I want to find, among 9 films with (110) faces that contain oxygen, one with an ionisation energy of 4.6 eV within 0.1 eV. Each candidate is calculated separately with PBE in GPAW.

Here is the band gap of each candidate as known from earlier calculations.

```
candidate	crystal structure	film	band gap (eV)
MgO(110)	rock salt	12.0 Å	2.1
Ta2O5(110)	Cmmm	14.9 Å	2.3
ZrO2(110)	I4_1/amd	4.3 Å	2.7
SiO2(110)	I-4	18.8 Å	3.8
SnPbO2(110)	Imma	7.9 Å	1.4
ZnO(110)	–	10 Å, Zn at the surface	1.1
Mg2As2O7(110)	C2/m	10.3 Å	3.2
CdPdO2(110)	Pmna	3.5 Å	0.6
Si4SO7(110)	–	12 Å, S at the surface	3.4
```

Earlier results for films with (110) faces that contain oxygen show that those with a larger band gap mostly have a higher ionisation energy. I use this to choose the next candidate. First I calculate Si4SO7(110): 6.8 eV. To bring the value down I need a smaller band gap, so I calculate SnPbO2(110) (1.4 eV) and find 4.4 eV. The result is below the target. Next I try MgO(110), whose band gap is larger (2.1 eV), and obtain 4.6 eV. That matches the target of 4.6 eV within the tolerance, so I stop here.